Task: find the pressure at which Mg2Si (antifluorite) has a mean nearest-neighbour distance of 2.69 Å (tolerance 0.01 Å). Calculations are run with r2SCAN+D3(BJ) in GPAW 26.7.0. The available settings are limited to 0, 1.5, 3, 4.5 and 6 GPa.

Run 1, at 6 GPa: 2.65 Å.

The value so far is too low. Since pressure usually brings the atoms closer together, the next setting was taken on the side this indicates: 4.5 GPa, which gave 2.67 Å.

A straight line through the last two runs reaches the target at about 3.0 GPa. The nearest available setting, 3 GPa, gives 2.69 Å.

The value is within the tolerance, and the search was stopped here, after three runs.